## Screening of crystals that contain copper by volume per atom

Among 8 crystals that contain copper, the aim is to find one whose volume per atom equals 10.51 Å³ to within 0.60 Å³. Candidates are calculated one after another with PBEsol in VASP 6.6.1.

The table below lists each candidate together with its mean atomic mass, which is known beforehand.

| candidate | mean atomic mass (u) |
|---|---|
| Co2NiCu2 (P3m1) | 60.73 |
| AlCu (C2/m) | 45.26 |
| Al2Ni2Cu3Ag3 (Pm) | 68.56 |
| Y2Fe2Ni6CuPt (P-6m2) | 75.02 |
| Cu2Sn (I4/mmm) | 81.93 |
| ZnCuAgSnTe4 (I-4) | 108.24 |
| ZnCu3O4 (Pmm2) | 40.00 |
| Ba2Cu2SbP (P-6m2) | 92.41 |

For crystals that contain copper, earlier results indicate that the mean atomic mass and the volume per atom mostly rise together: a higher mean atomic mass tends to accompany a larger volume per atom. The choice of candidates follows this.

The search starts with AlCu, whose volume per atom comes out as 13.64 Å³.

This result is too high, so the next candidate has a lower mean atomic mass: ZnCu3O4, with 40.00 u. It gives 10.69 Å³.

The crystal therefore meets the requirement, and no further candidate is examined.